**How to pick, from crystals that contain oxygen, a crystal with a chosen mean nearest-neighbour distance**

We want to find, among 8 crystals that contain oxygen, a crystal with a mean nearest-neighbour distance of 2.14 Å, allowing 0.01 Å either way. The mean nearest-neighbour distance is calculated for one candidate after another with RPBE+D3 in VASP. We already have the mean atomic mass for all the candidates, as listed here.

<table>
<tr><th>candidate</th><th>structure</th><th>mean atomic mass (u)</th></tr>
<tr><td>BiClO</td><td>P4/nmm</td><td>86.8</td></tr>
<tr><td>MgZn2O3</td><td>I-4m2</td><td>33.8</td></tr>
<tr><td>Mg3ZnO4</td><td>Pm-3m</td><td>25.3</td></tr>
<tr><td>SrSnO3</td><td>cubic perovskite</td><td>50.9</td></tr>
<tr><td>In2O3</td><td>R-3</td><td>55.5</td></tr>
<tr><td>SiGeO4</td><td>C2</td><td>27.5</td></tr>
<tr><td>Mg3ZnO4</td><td>Cmmm</td><td>25.3</td></tr>
<tr><td>Al2GaInO6</td><td>R3</td><td>33.5</td></tr>
</table>

Earlier results for crystals that contain oxygen show that those with a higher mean atomic mass mostly have a larger mean nearest-neighbour distance. We can use this to guide our choice.

To begin, we take SiGeO4, which gives 1.70 Å. The result is below the target. Following the rule of thumb, we move to a higher mean atomic mass and choose In2O3 (55.5 u), which gives 2.15 Å. This crystal matches the target closely enough, and the search is complete.